Band gap of Al2O3 (R-3c) as a function of strain along [1-100] under uniaxial stress

The aim is to find the strain along [1-100] under uniaxial stress at which Al2O3 (R-3c) has a band gap of 6.21 eV, within 0.02 eV. Method: PBEsol+D3(BJ) in GPAW. Atomic positions and cells were first relaxed with r2SCAN. Calculations can be done at -1.5, 0, +1.5 and +3 % and at no other setting.

First run: 0 %, result 6.15 eV. This falls short of the target. To find the direction, a second run is made at +3 %. The result is 5.81 eV.

The last step moved away from the target, so the search turns to -1.5 % on the other side. It gives 6.21 eV. This meets the target of 6.21 eV within the tolerance, and the search ends after three runs.